Wanted is the pressure at which the mean nearest-neighbour distance of BaSrZr2S6 (P-6m2) comes to 2.681 Å, give or take 0.001 Å. The answer comes from calculations with PBEsol in GPAW. The available settings are limited to 0, 0.5, 1 and 2 GPa.

The search begins at 0 GPa, which gives 2.699 Å.

So far the value is too high. It is known that pressure usually brings the atoms closer together. This points to 1 GPa as the next setting. The result is 2.690 Å.

By a straight line through the last two results, the target lies at about 2.00 GPa. The nearest setting available is 2 GPa. There the result is 2.681 Å.

The run at 2 GPa gives 2.681 Å, which meets the target. The search took three runs.